At which strain along [0001] under uniaxial stress the mean nearest-neighbour distance of Ta3AlC2 (P6_3/mmc) reaches 2.2829 Å, within 0.0010 Å, is determined below by a series of MACE-MPA-0 calculations in MACE. The available runs are restricted to the settings -3, -1.5, 0, +1.5 and +3 %.

The search starts at 0 %, where the result is 2.2902 Å.

It is known that stretching a crystal usually moves its atoms apart. With the present value too high, the appropriate next setting is -1.5 %, and it gives 2.2835 Å.

The value is within the tolerance of the target, so the search stops here, after two runs in total.